This search asks at which biaxial strain in the (0001) plane the density of states near the Fermi level of LaRu3Si2 (P6/mmm) reaches 0.89 states/eV per atom, within 0.01 states/eV per atom. PBE calculations in CP2K 2026.2 answer it. The data set contains runs at 0, +1.5, +3 and +4.5 % only.

The search begins at +3 %, which gives 0.78 states/eV per atom. The value lies below the target. A single run cannot tell the direction, so we try 0 % next and obtain 0.92 states/eV per atom. The runs at 0 % and +3 % enclose the target. A run at +1.5 %, between the two, yields 0.90 states/eV per atom. With this result inside the tolerance, the search is complete. Interpolating between runs puts exactly 0.89 states/eV per atom at about +1.62 %.